# Finding the biaxial strain in the (001) plane at which BaTi2PbO6 (P4/mmm) reaches a target density

Question: at which biaxial strain in the (001) plane does the density of BaTi2PbO6 (P4/mmm) reach 7.43 g/cm³, within 0.01 g/cm³? Calculations with PBEsol in Quantum ESPRESSO answer it. Runs are possible only at -2.25, -1.5, -0.75 and 0 %.

Starting at 0 %, the calculation returns 7.23 g/cm³. The value so far is too low. Since stretching a crystal usually lowers its density, the next run uses -0.75 %. It gives 7.30 g/cm³. A straight line through the last two runs reaches the target near -2.14 %. The nearest available setting is -2.25 %, which gives 7.43 g/cm³. The result is close enough to the target of 7.43 g/cm³. The search stops here.